For SiSn3C2 (P3m1), the lattice parameter a depends on pressure. Which value gives 3.22 Å, within 0.01 Å? rVV10 calculations in VASP decide. For this search, the available settings are 0, 2, 4 and 8 GPa. Values in between cannot be calculated.

The search begins at 0 GPa, with a result of 3.31 Å. Here the result is too high. It is known that pressure usually shortens the lattice parameters. Following this, we try 4 GPa. It yields 3.26 Å. The linear estimate from the last two runs is 7.2 GPa. Nearest to that is 8 GPa, which gives 3.22 Å. This is within the tolerance. The search ends.